## Strain along [010] under uniaxial stress as a route to a target mean nearest-neighbour distance in Zn3TeSeS (Imm2)

For Zn3TeSeS (Imm2), we seek the strain along [010] under uniaxial stress at which the mean nearest-neighbour distance comes to 2.449 Å within 0.001 Å, using r2SCAN calculations in VASP. Calculations are available only at -3, -1.5, 0, +1.5 and +3 %, so the answer must be chosen from these settings.

At +3 %, the starting point, the result is 2.451 Å. It is known that stretching a crystal usually moves its atoms apart. The present value is too high, so the search moves to +1.5 % and obtains 2.449 Å. This meets the target of 2.449 Å within the tolerance, and no further runs are needed.